Calculations with PBEsol, carried out in the unnamed code, are used to find the strain along [100] under uniaxial stress at which Co2CuAg3Sn2 (Amm2) has a volume per atom of 15.49 Å³, to within 0.02 Å³. At settings other than -3, -1.5, 0, +1.5 and +3 %, no runs could be done.

The search begins at -1.5 %, where the result is 15.54 Å³.

The current result is too high, and stretching a crystal usually gives it more volume. This fixes the side on which the next setting is chosen. At -3 % the calculation gives 15.42 Å³.

The settings -3 % and -1.5 % are adjacent, and the target of 15.49 Å³ lies between their results, but neither result falls within the tolerance. The closer of the two is -1.5 %, with 15.54 Å³. Linear interpolation between them reaches the target at about -2.1 %.